Finding the biaxial strain in the (001) plane that gives SiGeO4 (Cmmm) the wanted minimum optical phonon frequency

Problem: at which biaxial strain in the (001) plane does the minimum optical phonon frequency of SiGeO4 (Cmmm) reach 216 cm⁻¹, to within 3 cm⁻¹? We answer this with rigid-ion Morse calculations in LAMMPS. Keep in mind that calculations are available only at -2, -1, 0, +1 and +2 %, so the answer has to be one of these settings.

The first run, at 0 %, gives 189 cm⁻¹. This is too low, and one run does not tell us which way to go. A second run at -1 % gives 176 cm⁻¹. Drawing a straight line through the last two results, we expect the target at about +2.1 %. The nearest setting we can use is +2 %, and it gives 214 cm⁻¹. The target is met within the tolerance, and the search is complete.